We look for a volume per atom of 10.1 Å³, within 0.5 Å³, among 12 crystals of four elements. The volume per atom is calculated with PBE in VASP 6.6.1, one candidate at a time. Each candidate comes with a known mean atomic mass, listed here:

| candidate | mean atomic mass (u) |
|---|---|
| Dy7Mn4Ga12Hg (P4/m) | 100 |
| NbVCrN3 (P-6) | 40 |
| Ba2YBiO6 (Fm-3m) | 67 |
| Zn5CdTeS5 (P3m1) | 61 |
| V2MnGa2Ni3 (Pn-3m) | 59 |
| ZnFe6HgC2 (Fm-3m) | 63 |
| TaWMo2Si8 (I-4m2) | 65 |
| ZrSi2GeO8 (I-4) | 29 |
| Al7Ni6Hg6Pd7 (R-3) | 96 |
| Ca3Er2Ni17Ge8 (Amm2) | 68 |
| Sr2MnCoO5 (P4/mmm) | 41 |
| MnZnSeS (P3m1) | 58 |

Earlier results for crystals of four elements show that those with a higher mean atomic mass mostly have a larger volume per atom. We use this to guide the choice.

First up is V2MnGa2Ni3, with a volume per atom of 12.1 Å³.

This is too high, so we go to a crystal with a lower mean atomic mass. That is MnZnSeS, with 58 u. Its result is 23.0 Å³.

The rule of thumb fails for MnZnSeS. Its result is further from the target. Other things matter besides the mean atomic mass. We go on. We are above the target. So we look for a lower mean atomic mass. ZrSi2GeO8, at 29 u, gives 9.8 Å³.

So the search ends here, after three runs. This is the crystal we wanted.